Which of 8 crystals with the Heusler structure that contain antimony has a minimum direct gap of 0.826 eV, within 0.060 eV? We calculated the minimum direct gap with PBEsol in VASP 6.6.1, one candidate at a time.

The following table gives the known mean atomic mass of each candidate.

| candidate | mean atomic mass (u) |
|---|---|
| Sr2AuSb | 123.5 |
| KLi2Sb | 43.7 |
| NaLi2Sb | 39.7 |
| CsK2Sb | 83.2 |
| Li2TlSb | 85.0 |
| KNa2Sb | 51.7 |
| Ca2AuSb | 99.7 |
| CsNa2Sb | 75.2 |

Among crystals with the Heusler structure that contain antimony, a higher mean atomic mass has mostly been found together with a smaller minimum direct gap in earlier results, and the selection of candidates was guided accordingly. The first candidate, Li2TlSb, gives a minimum direct gap of 0.179 eV. With the value below the target, the search moved to KNa2Sb, a crystal with a lower mean atomic mass (51.7 u), which gives 0.775 eV. This agrees with the target of 0.826 eV within the tolerance, so this crystal is the one sought, identified after two runs.